### Screening of crystals of space group Fm-3m for a target density

Among 11 crystals of space group Fm-3m, a crystal with a density of 5.938 g/cm³, within 0.070 g/cm³, is sought. Candidates are calculated one after the other with LDA in VASP. For all candidates, the mean atomic mass is known in advance. The values are given in the following table.

```
candidate  mean atomic mass (u)
Ba2LuNbO6                  63.9
Ba2ZrTaO6                  64.3
HfTiSn2O6                  56.0
BaCaZr2O6                  45.6
Ba2ZrTiO6                  51.0
BaLaZr2O6                  55.5
Ba2ZrHfO6                  64.0
Zn2Ni6C                    55.0
La2InRuO6                  59.0
Sr2TiSnO6                  43.8
Sr2LaHfO6                  58.9
```

For crystals of space group Fm-3m, it is known from earlier results that a higher mean atomic mass mostly goes with a higher density. Candidates are chosen with this in mind. A first calculation was made for BaLaZr2O6, giving 6.534 g/cm³. That is too high, so the next candidate should have a lower mean atomic mass: Zn2Ni6C, with a mean atomic mass of 55.0 u. It gives 9.037 g/cm³. Contrary to the rule of thumb, Zn2Ni6C gave a value further from the target, which shows that the mean atomic mass does not decide the matter alone. The search was then continued. Since the result was too high, Sr2TiSnO6 was chosen next for its lower mean atomic mass of 43.8 u. A value of 5.920 g/cm³ was obtained. The target of 5.938 g/cm³ is met by this crystal, so the search is ended here.